Progress on finding a wanted Debye temperature among crystals of three elements

We calculate the Debye temperature of 9 crystals of three elements one by one with PBE in CP2K 2026.2 until one reaches 436.46 K within 8.00 K.

Earlier calculations provide the volume per atom of each candidate, listed below.

| candidate | structure | volume per atom (Å³) |
|---|---|---|
| Al2PN | P3m1 | 15.3 |
| LiZnP | half-Heusler | 15.9 |
| TaNbMo2 | Pmmm | 16.9 |
| ZrTaSi2 | Pmmm | 17.0 |
| TaCo2Mo | Cmmm | 13.5 |
| Y4As2Se3 | P-6m2 | 28.0 |
| FeRu2Sn | Heusler | 15.4 |
| LiAsSe2 | R-3m | 21.0 |
| CaTaO3 | cubic perovskite | 12.8 |

The search relies on earlier results for crystals of three elements, in which a larger volume per atom mostly comes with a lower Debye temperature. First we calculate LiAsSe2 and obtain 299.11 K. To bring the value up, we take FeRu2Sn, a crystal with a smaller volume per atom of 15.4 Å³. The result is 386.87 K. The result is too low, so we move to a crystal with a smaller volume per atom: TaCo2Mo, with 13.5 Å³. It gives 353.24 K. This time the rule of thumb fails: TaCo2Mo moves the result away from the target. We keep in mind that volume per atom is not all that counts and go on. We are below the target and move to a smaller volume per atom: CaTaO3, at 12.8 Å³, yields 431.35 K. This crystal is the one the search looks for, so it ends here.